# Ionisation energy as a selection criterion for sheets that contain bromine

The 14 sheets that contain bromine considered here are calculated one at a time with rev-vdW-DF2 in Quantum ESPRESSO 7.5, until one gives an ionisation energy of 7.46 eV within 0.08 eV. Earlier calculations give the band gap of every candidate, as set out in the following table.

```
candidate                   form  band gap (eV)
AlTlBr4                 2 layers            2.6
PbBr2       parallel, Br over Br            2.7
Al2InTlBr8          single layer            2.4
Ge2PBr                  2 layers            1.2
InBr                single layer            2.5
GePbPBr                 2 layers            0.6
SnPbBr4             single layer            2.2
PbBrF                   2 layers            2.7
WBr2O2                  2 layers            0.6
Cd3Br4Cl2               2 layers            3.0
CdPbBr4                 2 layers            2.7
InBr3               single layer            2.8
GaSBr               single layer            1.4
CdBr2       parallel, Br over Br            3.0
```

Within sheets that contain bromine, earlier work shows that a higher ionisation energy is mostly found together with a larger band gap, and candidates are chosen accordingly.

1. The first candidate is Ge2PBr, with an ionisation energy of 5.70 eV.
2. With the result below the target, Cd3Br4Cl2 follows, having a band gap of 3.0 eV, which is larger. Its result is 7.49 eV.

That result is within the tolerance, and this crystal is therefore the one sought.